Let's find which strain along [100] under uniaxial stress brings the density of Ga3Co (P4_2/mnm) to 6.92 g/cm³, within 0.01 g/cm³. The calculations use PBE in GPAW. The set of possible runs is limited to -2, -1, 0, +1 and +2 %.

So first we try 0 %. That gives 6.97 g/cm³. The current value is too high. It is known that stretching a crystal usually lowers its density. Following that, the next setting is +2 %, with a result of 6.91 g/cm³.

Since this is within the tolerance of the target value, there is no need for another run. If we interpolate between the runs, exactly 6.92 g/cm³ would come at about +1.67 %.